**How to set the share of F replaced by Cl so that LiF (rock salt) reaches a chosen lattice parameter a**

To find the share of F replaced by Cl that brings the lattice parameter a of LiF (rock salt) to 4.579 Å (within 0.050 Å), I ran a series of LDA calculations with GPAW 26.7.0. You can't pick an arbitrary value here. Runs are possible only at 0, 25, 50, 75 and 100 %.

At 100 % the result is 4.988 Å. Too high on the first try, and that try was already at one end of the range. So the remaining candidates all lie on one side, and the next run uses 75 %, giving 4.809 Å. From the last two results, a straight line hits the target at roughly 43 %. The nearest setting, 50 %, gives 4.589 Å. That is within the tolerance, so the search stops here.

Here is the full list of runs, in the order I ran them:

| share replaced (%) | a (Å) |
|---|---|
| 100 | 4.988 |
| 75 | 4.809 |
| 50 | 4.589 |